At which share of Pt replaced by Au does the lattice parameter b of Pt2WMo (Pmm2) reach 4.462 Å, give or take 0.002 Å? Calculations with PBEsol in Quantum ESPRESSO 7.5 can answer that. The possible settings are 0, 6.25, 12.5 and 25 %. Runs at other values are not an option.

At 12.5 %, the first calculation comes out at 4.475 Å. The value is above the target, and it is not yet clear which way the setting should change. At 25 % the result is 4.492 Å. Since the value drifted further from the target, we switch to the other side, at 6.25 %, and get 4.469 Å. A straight line through the last two runs reaches the target at about 0.5 %. The nearest available setting is 0 %, which gives 4.462 Å. That is close enough, and the search ends.